At what strain along [1-100] under uniaxial stress does the minimum direct gap of WMo3Te6Se2 (P3m1) reach 0.62 eV, to within 0.01 eV? We answer this with rev-vdW-DF2 calculations in VASP. Since calculations could be done at -3, -1.5, 0, +1.5 and +3 % only, the question must be answered among these values.

Starting at 0 %, we find 0.73 eV. We are above the target, but one result is not enough to fix the direction. A run at +3 % gives 0.62 eV. This is within the tolerance, so the search ends here.